**Screening crystals of space group P-62m by degree of spin polarisation near the Fermi level**

This search goes through 9 crystals of space group P-62m one at a time, calculating the degree of spin polarisation near the Fermi level with r2SCAN in VASP, until one reaches 33.36 % within 3.00 %.

From earlier calculations, the candidates have the following volumes per atom:

```
candidate  volume per atom (Å³)
MnFeP                    11.517
Y3MnO6                   16.941
MnRhAs                   15.060
MnFeSb                   16.364
TiCoGe                   13.537
MnFeBi                   18.655
Y3CoO6                   16.815
Y3CrO6                   16.918
MnFeAs                   13.104
```

Going by earlier results for crystals of space group P-62m, candidates with a larger volume per atom should mostly have a higher degree of spin polarisation near the Fermi level, so the choice is made on that basis.

We began with MnRhAs, which gives 22.56 %. Since the value falls short, we chose MnFeSb, with a larger volume per atom of 16.364 Å³, and obtained 33.03 %. So this is the one, and the search is complete after two runs.